Calculations with PBE+D3(BJ) in VASP 6.6.1 are used to find the strain along [100] under uniaxial stress that brings the uniaxial stress of NbW3SeS7 (Cm) to 0.55 GPa, within 0.10 GPa. Calculations are available only at the following settings: -2, -1, +1 and +2 %.

The search begins at -2 %, with a result of -1.61 GPa. Because more stretching needs more tensile stress and the value so far is too low, -1 % is the setting to try next. It gives -0.74 GPa. A straight line through the last two runs reaches the target at about +0.5 %. The nearest available setting, +1 %, gives 0.61 GPa. The target of 0.55 GPa is thus met within the tolerance, and the search stops here.